I look for the biaxial strain in the (001) plane at which the band gap of LiHf2BiO6 (C2/m) comes to 4.25 eV, within 0.01 eV, using HSE06@PBE in GPAW. I used structures that had been relaxed beforehand with PBE. The available settings are -1.6, -0.8, 0, +0.8 and +1.6 %, and I have no runs between them.

Starting at +0.8 %, I get 4.36 eV.

As the value is too high and one run leaves the direction open, my second run is at 0 %, with 4.31 eV.

A linear estimate gives about -0.96 %. The nearest setting to that is -0.8 %, where the result is 4.25 eV.

With this, the search is done. The result is within the tolerance, and it took three runs.